This section searches for the biaxial strain in the (110) plane that gives SiGe (zinc blende) a density of 3.85 g/cm³, within 0.01 g/cm³, using WC in GPAW 26.7.0. The workflow can run calculations only at -1.6, -0.8, 0, +0.8 and +1.6 %.

We start at 0 % and obtain 3.90 g/cm³. The current value is too high. Since stretching a crystal usually lowers its density, the next setting has to lie on the side that corrects this, which is +0.8 %. It gives 3.85 g/cm³. Since this is close enough to 3.85 g/cm³, within the tolerance, no further runs are needed. The search took two runs in total.